At which biaxial strain in the (10-10) plane does the volume per atom of TiVO3 (R3c) reach 10.13 Å³, within 0.02 Å³? Calculations with PBE in VASP answer this. The choice of setting is restricted to -2, -1, 0, +1 and +2 %.

A first run at +1 % yields 10.43 Å³. Because stretching a crystal usually gives it more volume, a value that is too high calls for a move to -1 %. That setting gives 10.23 Å³.

A linear estimate from the last two runs puts the target near -2.0 %. The closest setting available is -2 %, which gives 10.13 Å³. This meets the target within the tolerance, and no further runs are needed.